Problem: which of the 11 crystals that contain mercury has a volume per atom of 28.934 Å³, to within 0.600 Å³? The volume per atom is calculated with MACE-MPA-0+D3(BJ) in MACE 0.3.16, one candidate at a time. Each candidate's mean atomic mass is already available and is listed here.

```
candidate    structure  mean atomic mass (u)
CdHgI4           P-4m2                 136.8
MgBeHg2S4         P3m1                  70.3
Cd4HgTe5          Imm2                 128.8
Hg3TeS2             C2                 132.2
Zn2CdHgSeS3         Pm                  77.4
Hg2GeSnP4          I-4                  89.6
ZnHgTeSe           R3m                 118.1
HgPbTe2            R3m                 165.7
Zn5HgS6             Pm                  60.0
Cd3Hg3Se5S        P3m1                 113.8
ZnHg2Te2S         P3m1                 125.6
```

For crystals that contain mercury, earlier results show the volume per atom is mostly larger where the mean atomic mass is higher. That points the way. Candidate 1 is HgPbTe2, with a volume per atom of 36.232 Å³. The value is too high. Moving to a lower mean atomic mass, Cd4HgTe5 (128.8 u) gives 35.145 Å³. Too high, so Cd3Hg3Se5S is tried next, with its lower mean atomic mass of 113.8 u. Result: 28.685 Å³. That matches the target within the tolerance, and the search is complete after three runs.